# Locating a prescribed Young's modulus within crystals that contain zinc

This search runs through 11 crystals that contain zinc one at a time, calculating the Young's modulus with MACE-MPA-0 in MACE, until one gives 184 GPa within 6 GPa. Each candidate has a mean nearest-neighbour distance from earlier calculations. These are listed below.

| candidate | structure | mean nearest-neighbour distance (Å) |
|---|---|---|
| ZnCdSi2O6 | Cm | 1.849 |
| Y3Zn2Ag | P4/mmm | 3.108 |
| Mg3ZnSi4N8 | P1 | 1.836 |
| HfTa2ZnO8 | P2 | 1.963 |
| MgZn2CdO4 | I4/mmm | 2.154 |
| TiZn | CsCl type | 2.718 |
| ZnCd2HgSe4 | Pm | 2.599 |
| Ca3Zn2O5 | R-3m | 2.293 |
| ZnCr6GeC2 | P4/mmm | 2.076 |
| MgZnGeO4 | Imma | 1.956 |
| MnZnO2 | I4_1/amd | 2.160 |

The choice of the next candidate follows a trend from earlier results for crystals that contain zinc: where the mean nearest-neighbour distance is larger, the Young's modulus is mostly lower. For Mg3ZnSi4N8, the first candidate, the Young's modulus is 259 GPa. Too high. A crystal with a larger mean nearest-neighbour distance is chosen, Ca3Zn2O5 (2.293 Å), and gives 102 GPa. Linear estimate from the last two results: a mean nearest-neighbour distance of about 2.054 Å. The closest remaining candidate is ZnCr6GeC2, at 2.076 Å. Result: 188 GPa. This crystal is the one sought, and the search stops after three runs.